The task is to find the strain along [110] under uniaxial stress at which Al2AsP (P-4m2) has a volume per atom of 21.588 Å³, to within 0.010 Å³. The calculations use r2SCAN+rVV10 in VASP 6.6.1. Only -1, 0, +1 and +2 % can be chosen as settings for a run.

The starting run at 0 % comes out at 21.518 Å³.

So far the result is too low. We know that stretching a crystal usually gives it more volume, and this tells us which side to move to. The next setting is +1 %, and it gives 21.592 Å³. This is close enough to 21.588 Å³, so the search is complete after two runs.